At what strain along [0001] under uniaxial stress does NbB2 (P6/mmm) have a transverse strain of −0.230 %, within 0.030 %? PBEsol runs in the unnamed code are used to find out. The available settings are -1, -0.5, +0.5 and +1 %, and nothing in between can be run.

Run one: −0.5 %, giving 0.134 %. So far the result is too high, and a crystal that is stretched in one direction usually shrinks across it. That points to +0.5 %, which gives −0.126 %.

Drawing a straight line through the last two results puts the target at about +0.90 %. The run at +1 %, the nearest setting, gives −0.249 %. That is within the tolerance of the target, so the search ends.